A band gap of 1.31 eV, within 0.07 eV, was sought among 13 crystals of space group P-6m2 that contain selenium by calculating one candidate at a time with HSE06 in VASP 6.6.1. The geometries were taken from an earlier relaxation with PBE+D3(BJ). Each candidate's mean atomic mass, known beforehand, is shown below.

| candidate | mean atomic mass (u) |
|---|---|
| GaInTeSe | 97.78 |
| GaSe | 74.35 |
| MoTeSe | 100.84 |
| HfWSe4 | 113.04 |
| W2TeSe3 | 122.03 |
| W3MoSe4S4 | 90.97 |
| Mo2TeSe3 | 92.74 |
| Al4SeS3 | 35.38 |
| WMoSe4 | 99.28 |
| GaAuSeS | 94.43 |
| TaSeS | 97.33 |
| GaInSe2 | 85.62 |
| InSe | 96.90 |

The selection was guided by earlier results for crystals of space group P-6m2 that contain selenium, in which a higher mean atomic mass is mostly accompanied by a smaller band gap.

The calculation for W2TeSe3, taken first, gave 0.87 eV. A crystal with a lower mean atomic mass was needed after this low value, and MoTeSe, at 100.84 u, was calculated, giving 1.01 eV. As the value fell short of the target, W3MoSe4S4, whose mean atomic mass is lower at 90.97 u, was calculated next and gave 0.97 eV. For W3MoSe4S4, the value departed from the target, showing that the mean atomic mass is not all that matters. The search went on. A crystal with a lower mean atomic mass was needed after this low value, and GaSe, at 74.35 u, was calculated, giving 1.67 eV. By a linear estimate from the two latest results, the target corresponds to a mean atomic mass of about 82.90 u. The closest remaining candidate, GaInSe2 at 85.62 u, yielded 1.29 eV. The search was accordingly concluded, this crystal being the one that was looked for.